Search over biaxial strain in the (001) plane for a chosen volume per atom of Ni6SiGe (P4/mmm)

At what biaxial strain in the (001) plane does the volume per atom of Ni6SiGe (P4/mmm) come to 10.591 Å³ within 0.020 Å³? I determined this with PBEsol calculations in VASP. The available runs cover -3, -2, -1 and 0 % and nothing in between.

The first run, at 0 %, gives 10.681 Å³.

With the value too high, I used what is known from physics: stretching a crystal usually gives it more volume. That pointed me to -2 %, and the run gave 10.474 Å³.

From a straight line through the last two runs I expect the target near -0.9 %, so I go to -1 %, the closest available. The result is 10.580 Å³.

This result meets the target within the tolerance, and three runs were enough.